Which biaxial strain in the (0001) plane gives TaNb5C6 (P-6) a volume per atom of 12.345 Å³, within 0.030 Å³? Each run is an r2SCAN calculation in VASP. Only the settings -2, -1, 0, +1 and +2 % are open for runs.

Initial setting 0 % gives 12.215 Å³.

The value so far is too low. Since stretching a crystal usually gives it more volume, the next setting is +1 %, which gives 12.359 Å³.

This is within the tolerance, so the search ends.

Interpolated, the setting for exactly 12.345 Å³ is about +0.90 %.